Crystals of space group R-3m: looking for a suitable electronic permittivity

Among 11 crystals of space group R-3m, the aim was to find one whose electronic permittivity is 6.7, give or take 0.2. Each candidate was calculated in turn with PBEsol, using VASP 6.6.1. Here are the minimum direct gaps of the candidates, as known from previous calculations:

```
candidate	minimum direct gap (eV)
B	1.7
Cs2O	1.5
Ca2SbI	1.4
RbYS2	2.8
NaTaN2	1.9
NaNbN2	1.3
RbScO2	3.6
CsLaS2	2.5
CsYSe2	2.4
KYS2	2.9
CsNaF2	5.6
```

Earlier results for crystals of space group R-3m show that those with a larger minimum direct gap mostly have a lower electronic permittivity, and I used that to guide the choice.

1. Cs2O was calculated first and gave an electronic permittivity of 4.7.
2. That is too low, so the next candidate had a smaller minimum direct gap: NaNbN2, at 1.3 eV. It gave 10.7.
3. That is too high, so the next candidate had a larger minimum direct gap: Ca2SbI, at 1.4 eV. It gave 7.3.

I've come to the end of the search without finding a match. Going by the results so far and the rule we've been searching by, the crystal we want should have a minimum direct gap between 1.4 eV and 1.5 eV, but none of the candidates I haven't yet tried falls in that range. Over three runs in all, the nearest I got was Ca2SbI, at 7.3.